Here is how I found the biaxial strain in the (001) plane at which Mg2C3 (Pnnm) has a mean nearest-neighbour distance of 1.6776 Å, to within 0.0020 Å. All runs were done with rSCAN in VASP. Runs are possible only at -2, -1, 0, +1 and +2 %, so that is the set of settings to choose from.

The first run, at 0 %, gave 1.6663 Å.
Since the value was too low and stretching a crystal usually moves its atoms apart, the sensible next step was +2 %. It gave 1.6809 Å.
Because the target falls between the values at 0 % and +2 %, the obvious next setting was +1 %, which gave 1.6733 Å.
No setting reached the target in the end. +1 % and +2 % are neighbours among the available settings, and 1.6776 Å lies between their results, yet neither result falls within the tolerance. The closer of the two is +2 %, with 1.6809 Å, and a straight line between them reaches the target at about +1.6 %.